Adjusting the pressure to set the lattice parameter a of CsCuCl3 (P6_3/mmc)

The aim here is to find the pressure at which CsCuCl3 (P6_3/mmc) has a lattice parameter a of 6.95 Å, to within 0.02 Å, using PBE in VASP 6.6.1. The choice is restricted to the settings 0, 1, 2 and 3 GPa, since runs are possible at these values only.

At 0 GPa, the starting point, the result is 7.34 Å. So far the value is too high. Since pressure usually shortens the lattice parameters, the next run moves to the side that this points to, with 2 GPa, and gives 7.06 Å. A straight line through the last two runs reaches the target at about 2.8 GPa. The nearest available setting is 3 GPa, which gives 6.96 Å. That is within the tolerance, so the search stops here.